### Selecting from crystals that contain selenium by Debye temperature

Which of 13 crystals that contain selenium has a Debye temperature of 198.5 K, within 8.0 K? To find out, we calculate the Debye temperature of one candidate after another with PET-MAD-S 1.6 in UPET.

The table below gives the volume per atom of the candidates, as obtained in earlier calculations.

```
candidate,structure,volume per atom (Å³)
MgPtSe2,C2/m,21.036
MgZn4Te3Se2,I-4m2,26.894
Sn2SeS3,R-3m,24.414
LiPSe2,Cc,21.913
HgSe,wurtzite,29.808
TaVSe5,P-1,22.062
Hf2SeS,Imm2,18.147
AlInCu2SeS3,P1,20.515
Cd4Hg2Te4SeS,C2,32.561
Zn3Be2SeS4,I-4m2,18.025
La2SeNF,C2/m,22.183
Hg4SeS3,Pmm2,27.008
ZnCu2SnSe2S2,Fmm2,21.459
```

Among crystals that contain selenium, a larger volume per atom has mostly gone together with a lower Debye temperature in earlier results. The search uses this as a guide.

For TaVSe5, the first crystal calculated, the result is 292.1 K. This is too high, so a crystal with a larger volume per atom is next: Hg4SeS3, whose volume per atom is 27.008 Å³. It gives 145.2 K. A straight line through the last two results places the target at a volume per atom of about 25.213 Å³. The closest remaining candidate is Sn2SeS3 (24.414 Å³), which gives 271.8 K. Following a straight line through the last two results, the target should lie near a volume per atom of 25.916 Å³. The closest remaining candidate, MgZn4Te3Se2 at 26.894 Å³, gives 239.2 K. The search ends here without a match. Based on the results so far and the rule that guided the search, the wanted crystal should have a volume per atom between 26.894 Å³ and 27.008 Å³, but none of the untried candidates falls in that range. The closest result came from MgZn4Te3Se2, at 239.2 K.